We look for the biaxial strain in the (001) plane at which ZnNiCu2 (P4/mmm) has a mean nearest-neighbour distance of 2.4807 Å, within 0.0030 Å, and run PBEsol calculations in VASP to find it. A run is possible at -1, 0, +1 and +2 %, and at no setting in between or beyond.

The search begins at +1 %, which gives 2.5297 Å. So far the result is too high. Because stretching a crystal usually moves its atoms apart, the next run uses -1 % and obtains 2.4796 Å.

That matches the target of 2.4807 Å within the tolerance, and the search ends after two runs. By interpolation, the value would be exactly 2.4807 Å at about -0.96 %.